### Adjusting share of Si replaced by Ge to reach a set lattice parameter b for Si2N2O (Cmc2_1)

This section looks for the share of Si replaced by Ge at which the lattice parameter b of Si2N2O (Cmc2_1) is 5.5192 Å, within 0.0100 Å. All runs use MS1 in VASP. Calculations can be carried out only at the following settings: 0, 25, 50, 75 and 100 %.

The search starts at 50 %, which gives 5.6296 Å. Too high so far. With only one run the direction is unknown, so 75 % is tried next and gives 5.7086 Å.

Drawing a straight line through the last two results points to about 15 %. At 25 %, the nearest setting available, the result is 5.5845 Å. The last step went the right way but not far enough, so the next run is at 0 %, further on. It gives 5.5161 Å. This is within the tolerance of the target, and the search ends.